### Setting the net spin moment per atom of Fe (bcc): a search over thickness of a film with (110) faces

Target: a net spin moment per atom of 2.21 μB for Fe (bcc), within 0.01 μB. Variable: thickness of a film with (110) faces. Method: LDA in SIESTA 5.4.2. Before these calculations, all structures had been relaxed with PBEsol. The available settings are limited to 5.9, 9.9, 13.8 and 17.7 Å.

The first run, at 13.8 Å, gives 2.23 μB. This is above the target. To find which way to go, a second run follows at 5.9 Å. It gives 2.52 μB. The last change took the value away from the target. At 17.7 Å, on the other side, the result is 2.21 μB. The result lies within tolerance. Total: three runs.